Finding the biaxial strain in the (100) plane that gives MnFeNi5Pt (P4/mmm) the wanted volume per atom

The goal is a volume per atom of 11.93 Å³ for MnFeNi5Pt (P4/mmm), within 0.01 Å³. We vary the biaxial strain in the (100) plane and calculate each setting with MACE-MPA-0 in MACE 0.3.16. We can run the calculations only at -1.5, -1, -0.5 and 0 %.

We start at 0 % and get 11.99 Å³. So far the result is too high. We know that stretching a crystal usually gives it more volume, so the next run uses -1 % and gives 11.88 Å³. From the last two runs, a linear estimate gives about -0.55 %. The nearest setting we can use is -0.5 %, and it gives 11.93 Å³. That is within the tolerance, so no further runs are needed.